Which of the crystals that contain lithium comes closest to a target maximum zone-centre phonon frequency without LO shift?

Calculations with PBE in the unnamed code, one candidate at a time, are used to find which of 12 crystals that contain lithium has a maximum zone-centre phonon frequency without LO shift of 799.16 cm⁻¹, within 20.00 cm⁻¹.

Before the search, we gather the mean nearest-neighbour distance of each candidate from earlier calculations into a table.

| candidate | structure | mean nearest-neighbour distance (Å) |
|---|---|---|
| Li2TiCoO4 | C2/m | 2.0271 |
| Li3InB | Pm-3m | 2.3449 |
| LiSbS3 | R3c | 2.5072 |
| Li2CdPt | F-43m | 2.7630 |
| LiOsSi2O6 | Fm-3m | 2.0434 |
| Li2MgSn | P4/mmm | 2.9448 |
| Li2TaVO6 | R-3 | 1.9193 |
| LiCoO2 | R-3m | 1.9771 |
| LiZn2Ru | Heusler | 2.6068 |
| LiOsSn2O6 | Fm-3m | 2.0850 |
| Li4CuAgSb2 | R3m | 2.7689 |
| Li2AuP | P6_3/mmc | 2.5277 |

Since earlier results for crystals that contain lithium show the maximum zone-centre phonon frequency without LO shift mostly falling as the mean nearest-neighbour distance rises, we choose candidates with this in mind. Starting with Li2AuP, we find a maximum zone-centre phonon frequency without LO shift of 424.21 cm⁻¹. We are below the target, so we move to Li2TaVO6, with a smaller mean nearest-neighbour distance of 1.9193 Å. Its result is 855.23 cm⁻¹. Drawing a straight line through the last two points, we expect the target near a mean nearest-neighbour distance of 1.9984 Å. The closest remaining candidate is LiCoO2, at 1.9771 Å, which yields 568.58 cm⁻¹. At this point the search stops without a match. From the results so far and the rule that guided the search, the crystal we want should have a mean nearest-neighbour distance between 1.9193 Å and 1.9771 Å, yet none of the untried candidates falls in that range. The closest result came from Li2TaVO6, with 855.23 cm⁻¹.